This section finds the biaxial strain in the (001) plane at which W2Se3S (Cm) has a band gap of 0.984 eV, within 0.010 eV. The runs use rev-vdW-DF2 in Quantum ESPRESSO 7.5. Values can be obtained at 0, +0.8, +1.6 and +2.4 %, but not in between.

The first run, at +0.8 %, gives 0.946 eV.
The result is too low, but one run cannot show which way to move. A second run at +1.6 % gives 0.885 eV.
A straight line through the last two points crosses the target at about +0.30 %. The run at 0 %, the nearest setting, gives 0.982 eV.
This lies close enough to the target of 0.984 eV. The search stops after three runs.